Searching crystals of space group P3m1 for a chosen Young's modulus

Among 11 crystals of space group P3m1, which one has a Young's modulus of 39 GPa (within 6 GPa)? We compute candidates singly with MACE-MPA-0 in MACE.

Earlier calculations supply the volume per atom for all candidates. We list them in the table below.

```
candidate    volume per atom (Å³)
Mg4SiSn3N8                   13.5
ZnBeTe2                      26.3
ZrTaC                        15.1
ZrHfSnPb3O9                  14.8
Al3NiRhIr                    13.3
Zn7HgS8                      21.0
ZrHfTiSe6                    21.4
Mg2Cd2SeS3                   25.8
MgCdCuO3                     13.5
ZrTiCrN3                     10.0
LiCrAsBr                     19.7
```

To choose candidates, we use a trend from earlier results: among crystals of space group P3m1, a larger volume per atom mostly comes with a lower Young's modulus.

First we compute Al3NiRhIr and find a Young's modulus of 188 GPa. Too high, so we turn to a larger volume per atom and pick ZrHfTiSe6 (21.4 Å³). The result is 103 GPa. The value lies above the target, so the next candidate has a larger volume per atom: Mg2Cd2SeS3 at 25.8 Å³, giving 43 GPa. With this the target 39 GPa is reached, and this crystal is our answer. The search uses three runs.